# Finding the strain along [100] under uniaxial stress that gives Si4GeSnN8 (Pm) a chosen uniaxial stress

The aim is to find the strain along [100] under uniaxial stress at which the uniaxial stress of Si4GeSnN8 (Pm) reaches −1.564 GPa, within 0.200 GPa. Calculations with r2SCAN in VASP answer this. The calculations are available only at the following settings: -1, -0.5, +0.5 and +1 %.

The initial setting is −0.5 %. It gives −1.090 GPa. The value obtained so far was too high. It is known that more stretching needs more tensile stress. The next run therefore used −1 %, on the side this points to. It gave −2.107 GPa. The target of −1.564 GPa lies between the results for −1 % and −0.5 %. These two settings are neighbours among those available. Neither result lies within the tolerance. The closer of the two is −0.5 %, with −1.090 GPa. A straight line between the two results reaches the target at about −0.73 %.